Which biaxial strain in the (001) plane puts the mean nearest-neighbour distance of HfO2 (rutile) at 2.0536 Å, allowing 0.0030 Å either way? Runs with PBE in Quantum ESPRESSO provide the answer. The calculations could be run only at -3, -1.5, 0, +1.5 and +3 %.

At +1.5 %, the first calculation yields 2.1065 Å. A known effect guides the next step: stretching a crystal usually moves its atoms apart. The value so far is too high. So the search moves to -1.5 %. That run gives 2.0780 Å.

By a linear estimate, the target lies near -4.1 %. The next run uses the closest setting, -3 %. It returns 2.0526 Å. It lies within the tolerance of the target. No further run is needed.